Screening crystals that contain gallium for a target minimum direct gap

This search goes through 13 crystals that contain gallium, one at a time, until one shows a minimum direct gap of 5.9 eV within 0.1 eV. Method: SCAN in VASP. The crystal structures had been relaxed with PBEsol before these calculations. Known mean atomic mass of each candidate:

| candidate | mean atomic mass (u) |
|---|---|
| Al2Ga3InN6 (P3m1) | 38 |
| AlGaInP3 (Pmm2) | 51 |
| Al3GaP4 (P-43m) | 34 |
| Sc2GaAsN4 (Pm) | 36 |
| Y4GaN5 (R3m) | 50 |
| Ga4SbAs3 (P-43m) | 78 |
| GaP (wurtzite) | 50 |
| ScGaInN3 (P3m1) | 45 |
| Ga2In2As3P (Pm) | 78 |
| Ga3InO6 (Cm) | 42 |
| GaF3 (R-3c) | 32 |
| ZnAlGaO4 (R3m) | 32 |
| Al2GaSb3 (P3m1) | 81 |

In crystals that contain gallium, mean atomic mass is a useful guide, since earlier results mostly pair a higher mean atomic mass with a smaller minimum direct gap.

The first candidate is ScGaInN3. Its minimum direct gap comes out as 2.2 eV. To raise the result, the next crystal has a lower mean atomic mass: GaF3, at 32 u. Its calculation gives 5.9 eV. This is the crystal sought, and the search ends.